The question addressed here is what biaxial strain in the (001) plane gives ZrHfO4 (P2_1) a density of 8.065 g/cm³, to within 0.010 g/cm³. Each step is a calculation with PBEsol, carried out in VASP 6.6.1. The available settings are limited to -3.6, -2.4, -1.2 and 0 %.

A first calculation at −2.4 % returns 8.252 g/cm³. It is known that stretching a crystal usually lowers its density. As the value at this point was too high, −1.2 % was chosen next and returned 8.159 g/cm³. A straight line through the last two runs reaches the target at about 0.0 %. The nearest available setting is 0 %, which gives 8.059 g/cm³. This meets the target within the tolerance, and the search finished after three runs.